Objective: a minimum direct gap of 3.32 eV ± 0.02 eV for MgZnO2 (R-3m), reached by adjusting the strain along [0001] under uniaxial stress. Method: r2SCAN+rVV10, run in VASP 6.6.1. Prior to these calculations, all structures had been relaxed with PBE. Only 0, +1.5, +3 and +4.5 % are available as settings for the runs.

A first run at 0 % gives a value of 3.38 eV. Setting +3 % was chosen next. The first run, at the end of the available range, had given a value above the target, which leaves only settings on one side. The run with +3 % gives 3.16 eV. By a linear estimate the target lies at about +0.8 %. The nearest setting, +1.5 %, is run next and gives 3.28 eV. The search stops here without a result inside the tolerance. The target, 3.32 eV, falls between the values from the neighbouring settings 0 % and +1.5 %. Setting +1.5 % gives the closest value, 3.28 eV. By linear interpolation, the target would be reached at about +0.9 %.